This search concerns Zn2SeS (P-4m2): which biaxial strain in the (001) plane gives a band gap of 1.458 eV, within 0.005 eV? Each run is a PBE calculation in VASP 6.6.1. Only the settings -1, 0, +1 and +2 % are available, so the search is limited to these values.

Run one is at 0 %. It gives 1.475 eV.

That is too high. One run does not show which way to go, so a second run follows at +1 %. It gives 1.459 eV.

The value lies within the tolerance of the target, so no further runs are needed.